## Finding the strain along [010] under uniaxial stress at which TaNbMo3 (Cm) reaches a set transverse strain

I want the strain along [010] under uniaxial stress that brings the transverse strain of TaNbMo3 (Cm) to -0.25 %, within 0.05 %, and I find it through PET-MAD-S 1.6 calculations in UPET. The available settings are -2, -1, +1 and +2 %. I cannot run the calculation at any other value.

Starting at -1 %, I get 0.29 %. So far the result has been too high. A crystal that is stretched in one direction usually shrinks across it, which is why I chose +2 % for the next run. The result was -0.51 %.

From the last two runs, a linear estimate gives roughly +1.0 %. I use +1 %, as close as the settings allow, and get -0.25 %. This result is close enough to the target of -0.25 %, and I end the search after three runs.